This memo tracks a search: for HfTaC2 (Cm), what biaxial strain in the (001) plane brings the density to 14.205 g/cm³ within 0.030 g/cm³? Each run uses r2SCAN in VASP. We can run the calculations at -3, -2, -1 and 0 % and at no other settings.

First up is 0 %, giving 13.591 g/cm³. So far the result is too low. We know that stretching a crystal usually lowers its density, so that points to -1 % as the next setting. It gives 13.800 g/cm³. The straight line through the two most recent runs hits the target around -2.9 %. At -3 %, the nearest available setting, we get 14.223 g/cm³. The search ends here, since this is within the tolerance. Total: three runs.